Let us find the biaxial strain in the (001) plane at which MgRu6As2P2 (Amm2) reaches a density of 8.916 g/cm³, to within 0.010 g/cm³. We try settings one at a time, calculating each with UPET at the PET-MAD-S 1.6 level. For this exercise, a calculation can be done at -1, 0, +1 and +2 %, but not in between or beyond these values.

The first run, at +2 %, gives 8.726 g/cm³. The current value is too low, and stretching a crystal usually lowers its density. Both together point to +1 % as the next setting. Running it gives 8.822 g/cm³.

From the last two results, a straight line suggests about 0.0 %. So we try 0 %, the nearest available setting. The result is 8.916 g/cm³. That is close enough to the target of 8.916 g/cm³, and we can stop.